Setting the minimum direct gap of GaInTeSe (single layer) by biaxial strain in its plane

Which biaxial strain in its plane gives GaInTeSe (single layer) a minimum direct gap of 0.62 eV? A deviation of up to 0.01 eV is accepted. The minimum direct gap is calculated with PBE in FLEUR. Before these calculations, each structure was relaxed with PBEsol. The available settings are -1.2, 0, +1.2 and +2.4 %. No others can be computed.

Start at -1.2 %. This gives 0.39 eV.
The value from the first run is too low. That run used an extreme setting, so every remaining setting lies on one side. We try +1.2 % next and get 0.53 eV.
Assuming a straight line through the last two runs, the target falls at about +2.7 %. The nearest setting, +2.4 %, gives 0.61 eV.
That is within the tolerance, so no further run is needed. Total: three runs.